**Crystals of space group R3m that contain sulfur: looking for a chosen minimum direct gap**

We look for a crystal with a minimum direct gap of 1.4 eV, give or take 0.1 eV, among 8 crystals of space group R3m that contain sulfur. The minimum direct gap is computed for one candidate after another, with PBE+D3 in CP2K. The geometries come from an earlier relaxation with PBE. The mean atomic mass of each candidate is known beforehand and is shown below.

```
candidate    mean atomic mass (u)
Mg5SeS4                      32.9
Cd5SeS4                      76.9
Sn4SeS7                      64.9
Zn5Cd2Te6S                   96.4
Zn5SeS4                      53.4
Cd5Te4S                     110.5
Mg2Zn5Te6S                   83.8
Mg3Zn4Se5S2                  56.7
```

Earlier results for crystals of space group R3m that contain sulfur show that those with a higher mean atomic mass mostly have a smaller minimum direct gap, which helps choose where to look next.

To start, we calculate Cd5Te4S and get 0.3 eV. That is too low, so a crystal with a lower mean atomic mass is next: Cd5SeS4, whose mean atomic mass is 76.9 u. It gives 0.7 eV. Below the target. Zn5SeS4 has a lower mean atomic mass, 53.4 u, and gives 1.5 eV. This is the crystal we were looking for, so the search stops here.